## How the biaxial strain in the (001) plane sets the in-plane stress of Ta5NbN3 (Cm)

The question is simple: for which biaxial strain in the (001) plane does the in-plane stress of Ta5NbN3 (Cm) come to −9.263 GPa, within a margin of 0.900 GPa? Calculations with PBE in the unnamed code supply the answer. Only certain settings are open to the calculations here, namely -2, -1, +1 and +2 %.

A first calculation at −1 % comes out at −4.610 GPa.

At this point the value is too high. It is well established that more stretching needs more tensile stress, so −2 % is the sensible next step. It gives −9.842 GPa.

That lies within the tolerance, and no further runs are needed.

An interpolation between the runs places the exact value of −9.263 GPa at about −1.89 %.